## Search for the pressure that gives HfSi2GeO8 (Pmmm) a target volume per atom

At which pressure does the volume per atom of HfSi2GeO8 (Pmmm) come to 9.13 Å³, within 0.03 Å³? Calculations with MACE-MPA-0+D3(BJ), run in MACE, are used to answer this. No settings other than 0, 5, 10 and 20 GPa are available for runs.

The first run is made at 0 GPa. Result: 9.49 Å³. So far the result is too high. It is known that pressure lowers the volume per atom. The next setting was therefore 10 GPa, which gave 9.15 Å³. With this, the target of 9.13 Å³ is matched within the tolerance. The search ends here.